The question here is at which share of Th replaced by La the density of states near the Fermi level of ThCdIr (P-62m) reaches 0.56 states/eV per atom, within 0.01 states/eV per atom. Calculations with r2SCAN in the unnamed code are used to answer it. Calculations are available only at the following settings: 0, 33.3, 66.7 and 100 %.

A first calculation at 100 % yields 0.49 states/eV per atom. The opening run was placed at the edge of the range of settings. Its result fell short of the target, which leaves only the settings on one side to explore. Moving to 66.7 % gives 0.56 states/eV per atom. The result lies within the tolerance of the target value, so no further runs are needed.